To find the biaxial strain in the (001) plane at which SrTe (rock salt) has a static permittivity of 13.1, within 0.1, a series of PBEsol calculations was run in Quantum ESPRESSO. Only the settings -1.5, 0, +1.5 and +3 % were available for the runs.

A first calculation at 0 % returns 11.6. As the result is too low and the direction of change is not yet known, we try +1.5 % next and obtain 12.2.

According to a straight line through the previous two runs, the target lies at about +3.8 %. At +3 %, the setting closest to this, the calculation gives 13.1. This is within the tolerance of the target, so the search ends here.